At which strain along [010] under uniaxial stress does the transverse strain of NbW (Cmmm) reach 0.3 %, within 0.1 %? This question is answered by calculations with r2SCAN in the unnamed code. Each run must use one of the following settings: -1.5, -0.75, +0.75 and +1.5 %.

The first run, at +1.5 %, gives −0.6 %.

It is known that a crystal that is stretched in one direction usually shrinks across it. With the present value too low, the search therefore continues with +0.75 %, and the result is −0.3 %.

From the last two runs, a linear estimate gives about −0.75 %. The next run is made at −0.75 %, the setting closest to it, with the result 0.3 %.

Since this is within the tolerance, the search is complete.